Tuning the minimum direct gap of AgP2 (P2_1/c) through the biaxial strain in the (001) plane

My goal was a minimum direct gap of 1.34 eV for AgP2 (P2_1/c), within 0.01 eV, by adjusting the biaxial strain in the (001) plane. I did the calculations in GPAW 26.7.0 at the HSE06@PBE level. The atomic positions and cells were taken from a prior PBEsol relaxation. I can't choose the setting freely. The runs can be done at -2, -1, 0, +1 and +2 % and at no other values.

I began with -2 %, which gave 1.45 eV. The value from my first run was too high, and that run had used the last setting available in that direction. That left one side only, so I tried -1 % and got 1.40 eV. A linear estimate from the two latest runs gives about +0.2 %. The nearest available setting is 0 %, and there the result was 1.34 eV. Close enough to the target, so I stopped here.